Screening crystals of space group P-3m1 for a given effective electron mass

The aim is to find which of 12 crystals of space group P-3m1 has an effective electron mass of 0.267 mₑ, within 0.010 mₑ. The effective electron mass is calculated with LDA in VASP, one candidate at a time.

The table below lists the minimum direct gap of each candidate, taken from earlier calculations.

```json
[
  {"candidate": "Ca5ZnO6", "minimum direct gap (eV)": 3.56},
  {"candidate": "Mg5ZnO6", "minimum direct gap (eV)": 3.74},
  {"candidate": "BaCa2Sb2", "minimum direct gap (eV)": 1.32},
  {"candidate": "Al2InN3", "minimum direct gap (eV)": 2.24},
  {"candidate": "Y2InN3", "minimum direct gap (eV)": 0.76},
  {"candidate": "LuScAl2O6", "minimum direct gap (eV)": 4.42},
  {"candidate": "LaLu2YO6", "minimum direct gap (eV)": 3.15},
  {"candidate": "Sr2CaF6", "minimum direct gap (eV)": 7.03},
  {"candidate": "GaInSe2", "minimum direct gap (eV)": 0.36},
  {"candidate": "Sr2Bi2Se5", "minimum direct gap (eV)": 0.50},
  {"candidate": "Sc2GaInO6", "minimum direct gap (eV)": 2.29},
  {"candidate": "SnSiO4", "minimum direct gap (eV)": 1.88}
]
```

Among crystals of space group P-3m1, a larger minimum direct gap has mostly gone with a larger effective electron mass in earlier results, and the search makes use of this.

For the first candidate, Sr2CaF6, the calculated effective electron mass is 0.518 mₑ. Because the last result is too high, the search moves to a crystal with a smaller minimum direct gap, namely Mg5ZnO6 (3.74 eV). The result is 0.421 mₑ. The result lies above the target, so the search turns to SnSiO4, whose minimum direct gap of 1.88 eV is smaller. Its calculated value is 0.470 mₑ. The value for SnSiO4 runs against the expected trend and lies further from the target. Other factors besides the minimum direct gap play a part, and the search continues. Since the result is above the target, a crystal with a smaller minimum direct gap is chosen next. This is GaInSe2, whose minimum direct gap is 0.36 eV, and its result is 0.069 mₑ. A linear estimate from the last two results suggests a minimum direct gap of roughly 1.11 eV. The closest remaining candidate is BaCa2Sb2 (1.32 eV), which yields 0.482 mₑ. A straight line through the last two results places the target at a minimum direct gap of about 0.82 eV. Of the remaining candidates, Y2InN3 comes nearest, with 0.76 eV, and it gives 0.268 mₑ. That result is within the tolerance, so this is the crystal that was sought.